### Crystals that contain indium: search by formation energy

Among 11 crystals that contain indium, one with a formation energy of -1.31 eV/atom (tolerance 0.06 eV/atom) is wanted. Candidates are calculated singly with PBEsol in VASP.

For each candidate, the mean nearest-neighbour distance is already known from previous calculations:

\begin{tabular}{lrr}
\hline
candidate & structure & mean nearest-neighbour distance (Å) \\
\hline
AlGaIn2N4 & I-4 & 1.97 \\
In2Si & antifluorite & 2.88 \\
Al3In5N8 & Cmm2 & 2.02 \\
In3SbP2 & C222\_1 & 2.60 \\
InCu2Au2 & P3m1 & 2.68 \\
Al5In3N8 & Cm & 1.94 \\
GaInCu2O4 & C2/m & 1.89 \\
GaInAs2 & Aem2 & 2.50 \\
In2CuAg & P3m1 & 2.73 \\
Ga4In4BiSb3As4 & R3m & 2.55 \\
YGa2InO6 & R3 & 2.00 \\
\hline
\end{tabular}

Previous results for crystals that contain indium show mean nearest-neighbour distance and formation energy rising together in most cases, with a larger mean nearest-neighbour distance usually paired with a higher formation energy. This guides the selection.

1. First, Ga4In4BiSb3As4 is calculated, giving a formation energy of -0.13 eV/atom.
2. The result is above the target. We move to a smaller mean nearest-neighbour distance and try Al5In3N8 (1.94 Å), which gives -0.88 eV/atom.
3. Too high. The next candidate, GaInCu2O4, has a smaller mean nearest-neighbour distance of 1.89 Å and gives -1.27 eV/atom.

With this result, the sought crystal is found and the search is complete.